Searching crystals that contain aluminium for one with the wanted elastic constant C11

Among 10 crystals that contain aluminium, the aim was to find one whose elastic constant C11 is 85.0 GPa, give or take 9.0 GPa. Each candidate was calculated in turn with PET-MAD-S 1.6, using UPET.

For each candidate, the volume per atom is known from earlier work, and I've listed it below.

\begin{tabular}{lr}
\hline
candidate & volume per atom (Å³) \\
\hline
AlB4As5 (R3m) & 15.35 \\
Hf6AlSiC4 (P-6m2) & 14.81 \\
MgAl2Se4 (spinel) & 22.20 \\
Al2GaInSb4 (P-4m2) & 30.68 \\
GaAlN2 (P3m1) & 10.90 \\
Ba5Al9 (R-3m) & 27.75 \\
La3AlC (Pm-3m) & 27.73 \\
AlGaSbP (P3m1) & 24.77 \\
Al3S4 (Fd-3m) & 18.20 \\
Al3Mo2 (I4/mmm) & 15.38 \\
\hline
\end{tabular}

I chose candidates with one trend in mind: in earlier results for crystals that contain aluminium, those with a larger volume per atom tend to have a lower elastic constant C11.

AlB4As5 was calculated first and gave an elastic constant C11 of 224.7 GPa. Since the result is above the target, I picked AlGaSbP, whose volume per atom is larger, at 24.77 Å³. It came out at 102.2 GPa. Going by a straight line through the last two results, the target should lie at a volume per atom near 26.09 Å³. I chose La3AlC (27.73 Å³), the closest of those not yet tried, and got 130.2 GPa. So La3AlC broke the rule of thumb by moving away from the target, and the volume per atom isn't all that matters. The search carries on from here. Being above the target, this pointed towards a larger volume per atom, so I took Al2GaInSb4 next, with a volume per atom of 30.68 Å³, and got 86.5 GPa. So this is the crystal in question, and the search ended after four runs.